Finding the right share of Se replaced by S for a chosen band gap in CsYHgSe3 (Cmcm)

At which share of Se replaced by S does the band gap of CsYHgSe3 (Cmcm) reach 1.356 eV, within 0.030 eV? Calculations with PBEsol in VASP 6.6.1 can answer this. Runs were possible at a fixed set of settings only. These were 0, 16.7, 50, 83.3 and 100 %.

The search begins at 50 %, with a result of 1.561 eV.

That is too high. One run does not show which way to go, so we try 16.7 %. It gives 1.427 eV.

The value moved toward the target but stopped short. The next run, at 0 %, gives 1.361 eV.

That is within the tolerance, and the search ends.

For reference, the table shows each run from the search above, in the order they were made.

| share replaced (%) | band gap (eV) |
|---|---|
| 50 | 1.561 |
| 16.7 | 1.427 |
| 0 | 1.361 |